**Target mean nearest-neighbour distance of Co2NiRuSi8 (Pmmm): search over biaxial strain in the (001) plane**

At which biaxial strain in the (001) plane does the mean nearest-neighbour distance of Co2NiRuSi8 (Pmmm) reach 2.3197 Å, within 0.0007 Å? Calculations with PBEsol in VASP answer this. The available settings are limited to -0.75, 0, +0.75 and +1.5 %.

At +0.75 % the result is 2.3176 Å. So far the result is too low, and because stretching a crystal usually moves its atoms apart, the search moves to +1.5 %: 2.3212 Å. No available setting gives 2.3197 Å within the tolerance. It falls between the results for +0.75 % and +1.5 %, and the closer of these is +1.5 %, with 2.3212 Å. Linear interpolation suggests about +1.19 %.